Tuning the mean nearest-neighbour distance of NaI (rock salt) by share of I replaced by H

The mean nearest-neighbour distance of NaI (rock salt) should come to 2.9796 Å, within 0.0400 Å. The share of I replaced by H that achieves this is sought with MS2 in GPAW. At 0, 25, 50, 75 and 100 % a run is possible, and at no other setting.

The first run, at 25 %, gives 3.1340 Å. The value exceeds the target. To find the direction, a second run is made at 75 %. Result: 2.8149 Å.

By a linear estimate, the target lies near 49 %. The next run uses the nearest setting, 50 %, and returns 2.9860 Å. That meets the target: 50 %, with 2.9860 Å, after three runs.